At which pressure does the maximum zone-centre phonon frequency without LO shift of Al2O3 (R-3c) come to 791.31 cm⁻¹, within 3.00 cm⁻¹? Calculations with PBEsol in VASP answer this. Runs are available only at the following settings: 0, 3, 6, 9 and 12 GPa.

Starting at 0 GPa, the calculation gives 734.19 cm⁻¹. A first run at the edge of the range gave too low a value. There is nothing further out to try, so the search moves inward to 3 GPa, which yields 748.79 cm⁻¹. The last two runs, joined by a straight line, give an estimate of about 11.7 GPa. The next run therefore goes to 12 GPa, the nearest available setting, giving 790.35 cm⁻¹. This result is close enough to the target of 791.31 cm⁻¹, and the search stops after three runs.